We determine the share of Te replaced by Se at which HgTe (zinc blende) attains a volume per atom of 34.845 Å³ to within 0.300 Å³, using PET-MAD-S 1.6+D3(BJ) in UPET 0.3.1. No setting other than 0, 25, 50, 75 and 100 % can be sampled.

We start at 25 % and obtain 33.448 Å³. This is too low, and one run does not show which direction raises it. A second run at 50 % gives 32.017 Å³. From a straight line through the last two runs, the target lies near 1 %. Running at the nearest setting, 0 %, yields 34.883 Å³. The result is close enough to the target of 34.845 Å³, so no further runs are needed.